### Tuning the mean nearest-neighbour distance of MnCo6Pt (P4/mmm) by shear strain between [001] and [100]

Using PET-OMat-S in UPET, we looked for the shear strain between [001] and [100] at which the mean nearest-neighbour distance of MnCo6Pt (P4/mmm) comes to 2.518 Å, allowing a deviation of 0.001 Å. Calculations are available only at 0, +1.12, +2.25 and +3.38 %, so the answer is limited to these settings.

A first calculation at 0 % yields 2.528 Å. With the first run at an extreme setting giving too high a value, there was only one way to go, and +2.25 % was run next, giving 2.518 Å. The result falls within the tolerance, so no further runs are needed. In total the search took two runs.